For Ga3CuAs2Te2 (P-4m2), the share of As replaced by P giving a lattice parameter a of 4.0155 Å, within 0.0050 Å, is located through PBEsol calculations in Quantum ESPRESSO. Permitted settings for the runs are 0, 25, 50, 75 and 100 %. Intermediate values are not available.

Starting at 25 % gives 4.0845 Å. The result exceeds the target. A second run at 75 %, to find the direction, gives 4.0375 Å.

A straight line through the last two runs reaches the target near 98 %. The nearest available setting, 100 %, gives 4.0142 Å. With this result inside the tolerance, the search ends. It took three runs.